At which pressure does the mean nearest-neighbour distance of TiAl (P4/mmm) reach 2.7364 Å, within 0.0030 Å? PBEsol calculations in Quantum ESPRESSO answer this. No setting other than 0, 3, 6 and 9 GPa can be run.

The search starts at 0 GPa, which gives 2.7963 Å. The value so far is too high. Since pressure usually brings the atoms closer together, the next run uses 3 GPa, which gives 2.7741 Å. A straight line through the two latest results meets the target near 8.1 GPa, so the next run uses 9 GPa and gives 2.7355 Å. The value falls within the tolerance, and no further runs are needed.